**Density of AlGa2In3N6 (P3m1) as a function of strain along [11-20] under uniaxial stress**

At which strain along [11-20] under uniaxial stress does the density of AlGa2In3N6 (P3m1) reach 6.14 g/cm³, within 0.01 g/cm³? Calculations with PBEsol in VASP 6.6.1 answer this. The runs are limited to -3, -1.5, 0, +1.5 and +3 %.

The first run, at 0 %, gives 6.22 g/cm³. The value so far is too high. We know that stretching a crystal usually lowers its density. This points to +3 % as the next setting. It gives 6.14 g/cm³. This falls within the tolerance of the target value, 6.14 g/cm³. The search ends after two runs.